### Tuning the mean nearest-neighbour distance of ZrHf2TiO8 (C2/m) by adjusting the biaxial strain in the (001) plane

The question is simple: for which biaxial strain in the (001) plane does the mean nearest-neighbour distance of ZrHf2TiO8 (C2/m) come to 2.0219 Å, within a margin of 0.0005 Å? Calculations with r2SCAN in VASP supply the answer. The choice is limited, as the calculations can be carried out only at 0, +0.5, +1 and +1.5 %.

A first calculation at 0 % comes out at 2.0146 Å. At this point the value is too low. It is well established that stretching a crystal usually moves its atoms apart, so +0.5 % is the sensible next step. It gives 2.0181 Å. A straight line through the last two runs reaches the target at about +1.04 %. The nearest available setting is +1 %, which gives 2.0217 Å. The result is within the tolerance, so the search finishes after three runs.